**Tuning the volume per atom of In4SbAs2P (R3m) by biaxial strain in the (0001) plane**

For In4SbAs2P (R3m), the question is which biaxial strain in the (0001) plane gives a volume per atom of 30.200 Å³, with a tolerance of 0.050 Å³. The runs use PET-OMat-S in UPET 0.3.1. Calculations are available only at -2.25, -1.5, -0.75 and 0 %.

A first run at 0 % yields 30.496 Å³.

The value found up to this point is too high. Stretching a crystal usually gives it more volume, so the search moves to -0.75 %, where the result is 30.177 Å³. The result is within the tolerance, and with that the search is complete after two runs.